We want to find the biaxial strain in the (001) plane at which CdTe (zinc blende) has a density of 5.751 g/cm³, give or take 0.005 g/cm³. To get there we run SCAN calculations in GPAW. The list of possible settings is short: 0, +1, +2 and +3 %. Nothing outside that list can be run.

First we try 0 %. The result is 5.783 g/cm³. Here the physics tells us where to go: stretching a crystal usually lowers its density. Our value is too high, so we step to +2 % and get 5.716 g/cm³. From the last two runs, a linear estimate says about +1.0 %. We go to +1 %, as close as we can get, and the result is 5.748 g/cm³. That is within the tolerance, and the search stops after three runs.